## Locating the target formation energy in a screen of crystals that contain mercury

Using PET-MAD-S 1.6+D3(BJ) in UPET 0.3.1, we calculate the formation energy of 13 crystals that contain mercury one by one until one reaches -0.46 eV/atom within 0.02 eV/atom.

The mean atomic mass is available for all candidates:

```
candidate    structure  mean atomic mass (u)
GaInHgTe4         Aem2                 127.9
Zn4Hg4Te5S3       P3m1                 112.4
Cd4HgTe4Se        Imm2                 124.0
Zn2Hg2SeS3         R3m                  88.4
CdHg4Te5           R3m                 155.3
HgPbS2            P3m1                 118.0
Cd3HgSe3S           Pm                 100.8
Mg4HgTe5          Imm2                  93.6
KHgSb         P6_3/mmc                 120.5
CdHgI4            C2/m                 136.8
CsHgSb        P6_3/mmc                 151.8
ZnHgSeS            R3m                  94.3
CdHg4TeSe4        Imm2                 135.8
```

In earlier results for crystals that contain mercury, the formation energy is mostly higher where the mean atomic mass is higher. This is used to pick candidates.

Starting with CdHgI4, we obtain a formation energy of -0.76 eV/atom.

The value falls short, so we choose a higher mean atomic mass. CdHg4Te5, with 155.3 u, gives -0.26 eV/atom.

A straight line through the last two results meets the target at a mean atomic mass of about 147.9 u, so we calculate CsHgSb, the nearest remaining at 151.8 u, and get -0.47 eV/atom.

The target of -0.46 eV/atom is met, and the search ends with this crystal.